# Biaxial strain in the (10-10) plane that gives Al4C3 (R-3m) the wanted mean nearest-neighbour distance

For Al4C3 (R-3m), the mean nearest-neighbour distance depends on the biaxial strain in the (10-10) plane. This search finds the biaxial strain in the (10-10) plane that gives a mean nearest-neighbour distance of 1.9391 Å, within 0.0020 Å. The calculations are done with PBEsol in Quantum ESPRESSO. Runs are possible only at the following settings: -3, -2, -1 and 0 %.

A first calculation is made at −3 %. It returns 1.9274 Å. The current value is too low. It is known that stretching a crystal usually moves its atoms apart. The search therefore moves to −1 %, which gives 1.9523 Å. A linear estimate from the last two runs puts the target near −2.1 %. The closest setting that can be used is −2 %. It gives 1.9397 Å. This meets the tolerance. The workflow ends the search.